The task: among 12 crystals that contain antimony, find one whose Debye temperature is 205.2 K, within 10.0 K. We run PBEsol in the unnamed plane-wave code for one crystal at a time. Earlier calculations give the volume per atom of each candidate. Here they are.

| candidate | structure | volume per atom (Å³) |
|---|---|---|
| GaIn2Sb3 | P3m1 | 32.604 |
| Ba2Sb | I4/mmm | 40.907 |
| Sc3Sb2S | P-3m1 | 21.765 |
| AlGa3GeSb2Te | Cm | 27.557 |
| In2Ni3Sb | P6/mmm | 16.757 |
| Ga4B2Sb3As3 | P3m1 | 22.375 |
| Mg2Sb3AsO12 | Cmm2 | 10.861 |
| Mg2BiSb3O12 | Cmm2 | 11.686 |
| Li9Bi2Sb | Immm | 17.945 |
| Al4GeSb2Se | I-42m | 26.376 |
| Ga3In3SbAs5 | Cm | 26.357 |
| Al2SbAs | P3m1 | 25.892 |

Earlier results for crystals that contain antimony show that those with a larger volume per atom mostly have a lower Debye temperature. We use this to guide the choice. We begin with Al4GeSb2Se and get 304.0 K. The result is too high. We move to a larger volume per atom and take GaIn2Sb3 (32.604 Å³). It gives 208.3 K. That is close enough to 205.2 K. This crystal is the one we wanted.